Using PBEsol in VASP, candidates from 14 crystals of space group C2 are calculated one after another to find a minimum direct gap of 0.39 eV, within 0.08 eV. For every candidate, the known mean atomic mass is given in the following table.

```
candidate    mean atomic mass (u)
Si3Ge2SnN8                   32.9
ScGaSi2O7                    25.7
GaAlN2                       31.2
Ga5As3N2                     60.1
Al8Sb4As3P                   59.9
TaNb3N4                      64.5
SnSeS                        76.6
Pb2P2S7                      63.7
Ga2CdSe2S2                   67.7
AlIn3As2P2                   72.9
YAlN2                        36.0
Cd2Si2AsP3                   56.1
AlGa3Ag4Te8                 105.5
K2BiSbO4                     59.1
```

Among crystals of space group C2, a higher mean atomic mass has mostly gone with a smaller minimum direct gap in earlier results. The choice of candidates follows this trend.

1. For K2BiSbO4, the first candidate, the minimum direct gap comes out as 1.62 eV.
2. Too high. Next comes SnSeS, whose mean atomic mass is higher, at 76.6 u, and its result is 0.41 eV.

Here the search stops, since this crystal meets the target within the tolerance.